The aim is to find the pressure at which AlB7P8 (Pmm2) has a lattice parameter c of 5.7254 Å, to within 0.0040 Å. The runs use r2SCAN+D3(BJ) in VASP 6.6.1. Keep in mind that runs are restricted to 0, 1, 2 and 4 GPa.

A first run at 1 GPa comes out at 5.7434 Å. We are too high at the moment. Since pressure usually shortens the lattice parameters, 2 GPa is the sensible next step. It comes out at 5.7330 Å. Closer, but not there yet. We continue to 4 GPa and get 5.7154 Å. No available setting hits 5.7254 Å. It lies between the results of the neighbouring settings 2 GPa and 4 GPa, and both miss the tolerance. Closest is 2 GPa at 5.7330 Å. By linear interpolation, the target would be reached at about 2.9 GPa.

All runs described above, in the order they were made:

```
pressure (GPa)	c (Å)
1	5.7434
2	5.7330
4	5.7154
```